The band gap of ZnCdTeSe (P3m1) is to be brought to 0.61 eV, with a tolerance of 0.01 eV, by varying the biaxial strain in the (11-20) plane. All values are obtained from PBE calculations in GPAW. The settings at which a calculation may be performed are restricted to 0, +0.75, +1.5 and +2.25 %.

A starting value of 0.65 eV is obtained at 0 %. The first run is made at an extreme setting and yields a value that is too high. The remaining settings all lie on one side of it, so +1.5 % is chosen next. The result is 0.50 eV. A straight-line estimate from the last two runs gives approximately +0.40 %. The nearest possible setting, +0.75 %, is taken, and a value of 0.58 eV results. The target 0.61 eV lies between the results for the neighbouring settings 0 % and +0.75 %, but neither result falls within the tolerance. The closest is obtained with +0.75 %, namely 0.58 eV. A straight line between the two results reaches the target at about +0.43 %.